This search covers 12 crystals of three elements. The target is a density of 5.53 g/cm³, within 0.20 g/cm³, calculated with PBEsol in GPAW for one candidate at a time. The following table lists the mean atomic mass of each candidate, which is already known.

```json
[
  {"candidate": "GaInSb2", "structure": "F-43m", "mean atomic mass (u)": 107},
  {"candidate": "SiGe5Sn2", "structure": "I-42m", "mean atomic mass (u)": 79},
  {"candidate": "KMg2Ga", "structure": "F-43m", "mean atomic mass (u)": 39},
  {"candidate": "IrRu3Ge4", "structure": "R3", "mean atomic mass (u)": 98},
  {"candidate": "AlIn2Bi3", "structure": "P3m1", "mean atomic mass (u)": 147},
  {"candidate": "NaAgCl2", "structure": "P4/mmm", "mean atomic mass (u)": 50},
  {"candidate": "SiC2O6", "structure": "C222", "mean atomic mass (u)": 16},
  {"candidate": "InFe3O6", "structure": "R3", "mean atomic mass (u)": 38},
  {"candidate": "Si2GeO6", "structure": "C222", "mean atomic mass (u)": 25},
  {"candidate": "CaLiAs", "structure": "P-6m2", "mean atomic mass (u)": 41},
  {"candidate": "GeSiO3", "structure": "Amm2", "mean atomic mass (u)": 30},
  {"candidate": "Zn2SeS", "structure": "P3m1", "mean atomic mass (u)": 60}
]
```

Among crystals of three elements, a higher mean atomic mass has in earlier results mostly gone with a higher density. The search makes use of this. For the first candidate, AlIn2Bi3, the density is found to be 6.85 g/cm³. The result exceeds the target, so the search turns to a lower mean atomic mass. With GaInSb2, whose mean atomic mass is 107 u, the value is 5.66 g/cm³. This lies within the tolerance of the target, and the crystal is the one looked for. The search ends after two runs.